We want the volume per atom of Ti3GeC2 (P6_3/mmc) to be 12.3 Å³, within 0.1 Å³. The question is which biaxial strain in the (0001) plane gives this. Calculations with PET-OMAD-S in UPET 0.3.1 answer it. The runs can be done at -1.6, -0.8, 0, +0.8 and +1.6 %. No other settings are possible.

The first setting is +0.8 %. The value there is 12.1 Å³. We have a value that is too low. It is known that stretching a crystal usually gives it more volume. This points to +1.6 % as the next setting. That run gives 12.3 Å³. That is within the tolerance, and no further run is needed.